### WMoS4 (single layer): finding the strain along the line at right angles to a shortest lattice vector under uniaxial stress that gives the wanted band gap

Here we look for a strain along the line at right angles to a shortest lattice vector under uniaxial stress that brings the band gap of WMoS4 (single layer) to 1.743 eV. The tolerance is 0.008 eV. The runs use PBE in FLEUR. The geometry of each crystal was relaxed earlier, using PBEsol. Keep the available settings in mind. They are 0, +1, +2 and +3 %, and nothing in between.

The first run, at 0 %, gives 1.819 eV.

Since the first setting was at the end of the list and gave a value that is too high, the remaining settings all lie on one side. We take +1 %. The result is 1.780 eV.

Draw a straight line through the last two results. It hits the target near +1.9 %. We run at +2 %, the closest setting we have, and get 1.738 eV.

That falls within the tolerance. We are done after three runs.

The table below lists all of these runs, in the order they were made.

```
strain (%)  band gap (eV)
0                   1.819
1                   1.780
2                   1.738
```